Which of these 11 crystals that contain aluminium has a minimum direct gap of 1.835 eV, within 0.090 eV? We calculate the minimum direct gap one candidate at a time with WC in PySCF. The crystal structures were relaxed beforehand with PBE, a different method from the one used here. For all candidates the mean atomic mass is known in advance:

| candidate | mean atomic mass (u) |
|---|---|
| YScAl2N4 (Pm) | 30 |
| GaAlN2 (P-4m2) | 31 |
| ScAl2GaO6 (R3) | 26 |
| ScAl3N4 (Pm-3m) | 23 |
| AlIn3As2P2 (Amm2) | 73 |
| Al3As2P (I-4m2) | 44 |
| AlBP2 (P-4m2) | 25 |
| AlGaCu2O4 (P-3m1) | 36 |
| Al2AsP (R3m) | 40 |
| ScAlCu2O4 (P-3m1) | 33 |
| Al5AgSe8 (F-43m) | 62 |

Earlier results for crystals that contain aluminium show that those with a higher mean atomic mass mostly have a smaller minimum direct gap. We use this to choose the next candidate. Starting with AlIn3As2P2, we get 0.280 eV. Too low. We move to a lower mean atomic mass and take Al3As2P, with 44 u, which gives 1.778 eV. That is close enough to 1.835 eV. This crystal is the answer, and the search took two runs.